For Mg5ZnO6 (P31m), I searched for the biaxial strain in the (10-10) plane that sets its volume per atom to 11.865 Å³, within 0.020 Å³, using PBEsol in VASP. Only the following settings could be computed: 0, +1, +2 and +3 %.

My first run, at +2 %, gives 12.100 Å³. So far the value was too high. It is well established that stretching a crystal usually gives it more volume, so the next setting to try was +1 %, and it gave 11.972 Å³. A straight line through the last two runs reaches the target at about +0.2 %. The nearest setting available is 0 %, and it gives 11.855 Å³. That result lies within the tolerance, so three runs were all it took.